At what share of P replaced by As does the volume per atom of AlGa2In2P5 (Cm) reach 22.926 Å³, within 0.200 Å³? Calculations with SevenNet-l3i5 in SevenNet 0.13.0 answer this. Runs are possible only at 0, 40, 60, 80 and 100 %.

At 80 %, the result is 25.263 Å³. That is too high. One run does not show which way to go, so we try 100 %. This gives 25.996 Å³. A straight line through the last two runs reaches the target near 16 %. The nearest available setting is 0 %, which gives 22.915 Å³. At 0 % we have 22.915 Å³, close enough to 22.926 Å³. The search ends after three runs.